**Finding the biaxial strain in the (001) plane that gives HfTiAl4O10 (Amm2) the wanted mean nearest-neighbour distance**

The goal is a mean nearest-neighbour distance of 1.8785 Å for HfTiAl4O10 (Amm2), within 0.0010 Å. We change the biaxial strain in the (001) plane and calculate the mean nearest-neighbour distance with MACE-MPA-0+D3(BJ), using MACE. The available settings are -2.4, -1.2, 0, +1.2 and +2.4 %. No other values can be used.

The first run is at −1.2 %. It gives 1.8611 Å. The current value is too low. Because stretching a crystal usually moves its atoms apart, the next setting is 0 %. This run gives 1.8672 Å. We draw a straight line through the last two results. It meets the target at about +2.2 %. We run at +2.4 %, the closest setting we have, and get 1.8791 Å. That meets the target of 1.8785 Å. No more runs are needed.